Tuning the volume per atom of AgIrW2 (Pmm2) by pressure

At which pressure does the volume per atom of AgIrW2 (Pmm2) reach 15.30 Å³, within 0.03 Å³? We answer this with calculations using PBE in GPAW. For this question, the set of allowed settings is fixed: 0, 3, 6 and 12 GPa.

At 0 GPa, the first run gives 15.63 Å³. At this point the result is too high. It is known that pressure lowers the volume per atom. Applying this, the next setting is 3 GPa, and the run gives 15.46 Å³. The linear estimate from the last two runs is about 5.8 GPa. At 6 GPa, the nearest available setting, the result is 15.30 Å³. This is within the tolerance, so the search ends.